For 10 crystals that contain titanium, r2SCAN calculations in GPAW determine the formation energy one crystal at a time until one matches −3.164 eV/atom within 0.100 eV/atom. Each candidate already has a mean nearest-neighbour distance from earlier calculations. The table collects these values.

| candidate | mean nearest-neighbour distance (Å) |
|---|---|
| TiTaSi2 (Cmmm) | 2.57 |
| HfTi3Ge4 (Pmmm) | 2.63 |
| SrTi2PbO6 (P4/mmm) | 2.12 |
| TiNbMoSi6 (P2) | 2.54 |
| TiPtSiGe (Pmn2_1) | 2.51 |
| HfTiTaO6 (Imm2) | 2.11 |
| YTiAl2O6 (R3) | 1.96 |
| Ti4Ta3VC8 (C2/m) | 2.17 |
| Ti3NiSi4 (Pm) | 2.42 |
| Y3TiO6 (P-62m) | 2.06 |

Earlier results for crystals that contain titanium show that those with a larger mean nearest-neighbour distance mostly have a higher formation energy. This guides the choice among the candidates.

We start with Ti4Ta3VC8, whose formation energy comes out as −0.898 eV/atom.

Too high, so we choose YTiAl2O6, whose mean nearest-neighbour distance is smaller at 1.96 Å. Its result is −3.272 eV/atom.

Too low, so we choose Y3TiO6, whose mean nearest-neighbour distance is larger at 2.06 Å. Its result is −3.435 eV/atom.

With Y3TiO6, the value moves away from the target, which shows that the mean nearest-neighbour distance is not the only factor at work. Since the value is too low, we move to a larger mean nearest-neighbour distance and calculate HfTiTaO6 (2.11 Å), which yields −3.182 eV/atom.

That matches the target of −3.164 eV/atom within the tolerance, and the search ends after four runs.